## The lattice parameter a of AlIn2Cu3O6 (C2/m) as a function of pressure

At which pressure does AlIn2Cu3O6 (C2/m) have a lattice parameter a of 11.528 Å, within 0.006 Å? Calculations with AM05 in SIESTA 5.4.2 provide the answer. The calculations can only be run at the following settings: 0, 3, 6 and 12 GPa.

A first calculation at 0 GPa yields 11.643 Å.
As pressure usually shortens the lattice parameters, and the present value is too high, the search moves towards 6 GPa. With this setting we obtain 11.586 Å.
Drawing a straight line through the last two results, we expect the target near 12.1 GPa. We run the closest available setting, 12 GPa, and obtain 11.524 Å.
The result therefore meets the target of 11.528 Å within the tolerance, and we end the search.